To find which of 8 films with (10-11) faces that contain oxygen reaches a minimum direct gap of 4.839 eV within 0.060 eV, the candidates are calculated one after another with the unnamed plane-wave code at the PBE level. The mean nearest-neighbour distance of each candidate is known from earlier calculations and is listed in the following table.

```json
[
  {"candidate": "Al2O3(10-11)", "crystal structure": "R-3c", "film": "6.0 Å", "mean nearest-neighbour distance (Å)": 1.8227},
  {"candidate": "NaNbO3(10-11)", "crystal structure": "–", "film": "9 Å, O at the surface", "mean nearest-neighbour distance (Å)": 1.9656},
  {"candidate": "Li2Nb2SO5(10-11)", "crystal structure": "–", "film": "9 Å, S at the surface", "mean nearest-neighbour distance (Å)": 1.9513},
  {"candidate": "TiO2(10-11)", "crystal structure": "P3_121", "film": "3.9 Å", "mean nearest-neighbour distance (Å)": 1.8778},
  {"candidate": "LiNbO3(10-11)", "crystal structure": "R-3", "film": "13.0 Å", "mean nearest-neighbour distance (Å)": 1.9030},
  {"candidate": "Na2Nb2SO5(10-11)", "crystal structure": "–", "film": "9 Å, S at the surface", "mean nearest-neighbour distance (Å)": 2.0265},
  {"candidate": "Na2Nb2SeO5(10-11)", "crystal structure": "–", "film": "9 Å, Se at the surface", "mean nearest-neighbour distance (Å)": 2.0432},
  {"candidate": "Li2Nb2SeO5(10-11)", "crystal structure": "–", "film": "9 Å, Se at the surface", "mean nearest-neighbour distance (Å)": 1.9664}
]
```

Earlier results for films with (10-11) faces that contain oxygen show that those with a larger mean nearest-neighbour distance mostly have a smaller minimum direct gap, and this trend guided the choice of candidates.

1. The first candidate is Li2Nb2SeO5(10-11), whose minimum direct gap comes out as 2.171 eV.
2. Since the target is undershot, the next candidate is Al2O3(10-11), whose mean nearest-neighbour distance is smaller at 1.8227 Å, and it returns 4.868 eV.

This crystal is therefore the one that was sought, and the search ended there.